At which biaxial strain in the (100) plane does Sc3Al2N5 (C2/m) attain a volume per atom of 10.32 Å³ within 0.05 Å³? I address this question with PBEsol in VASP. The settings available to me were -3, -1.5, 0, +1.5 and +3 %, and I have no results in between.

The initial run at 0 % gives a value of 10.12 Å³. At this point my result was too low. It is known that stretching a crystal usually gives it more volume, so the next setting I chose was +1.5 %, and it yielded 10.35 Å³. I reach the target at +1.5 % with 10.35 Å³, after two runs in total.